## NbAs2 (C2/m): reaching a target lattice parameter b by varying the share of As replaced by Si

This search concerns NbAs2 (C2/m). We want its lattice parameter b to come to 3.32 Å, within 0.01 Å, by choosing the share of As replaced by Si. Each setting is calculated with PBEsol in GPAW 26.7.0. The runs are limited to 0, 4.17, 8.33 and 12.5 %.

A first run at 0 % gives 3.36 Å. The first run sits at one end of the available settings. Its value is too high. Settings on one side remain to be tried. Next comes 8.33 %, with a result of 3.32 Å. This result matches 3.32 Å within the tolerance. So the search is complete.